Matching a wanted transverse speed of sound within crystals of three elements

Using LDA in CP2K, we calculate the transverse speed of sound of 9 crystals of three elements one after the other until one of them comes within 0.10 km/s of 4.90 km/s. For each candidate, the mean nearest-neighbour distance from earlier calculations is listed here.

```json
[
  {"candidate": "ZnSn3S4", "structure": "Pm-3m", "mean nearest-neighbour distance (Å)": 2.7699},
  {"candidate": "Ti2CN", "structure": "P4/mmm", "mean nearest-neighbour distance (Å)": 2.1037},
  {"candidate": "ZnCd2Te3", "structure": "Imm2", "mean nearest-neighbour distance (Å)": 2.6713},
  {"candidate": "Al3Sb2As", "structure": "P3m1", "mean nearest-neighbour distance (Å)": 2.5389},
  {"candidate": "Ti2SiGe", "structure": "C2/m", "mean nearest-neighbour distance (Å)": 2.5691},
  {"candidate": "Al4PN3", "structure": "P-43m", "mean nearest-neighbour distance (Å)": 1.9744},
  {"candidate": "ScInO3", "structure": "R3c", "mean nearest-neighbour distance (Å)": 2.0559},
  {"candidate": "Cd4TeSe3", "structure": "Pmm2", "mean nearest-neighbour distance (Å)": 2.6376},
  {"candidate": "Al2AsP", "structure": "P3m1", "mean nearest-neighbour distance (Å)": 2.3770}
]
```

In crystals of three elements, as earlier results show, the transverse speed of sound mostly decreases as the mean nearest-neighbour distance becomes larger. This served as our guide in the search.

1. The search begins with Ti2SiGe. Its transverse speed of sound is 3.33 km/s.
2. To bring the value up, we take Al2AsP, which has a smaller mean nearest-neighbour distance (2.3770 Å). This gives 3.76 km/s.
3. Since the value is too low, the next choice is Ti2CN, with a smaller mean nearest-neighbour distance of 2.1037 Å. Its result is 6.45 km/s.

After three runs, the search ends without a match. The results so far and the rule that guided the search both point to a wanted crystal with a mean nearest-neighbour distance between 2.1037 Å and 2.3770 Å, but none of the candidates not yet tried falls in that range. The closest result was that of Al2AsP, at 3.76 km/s.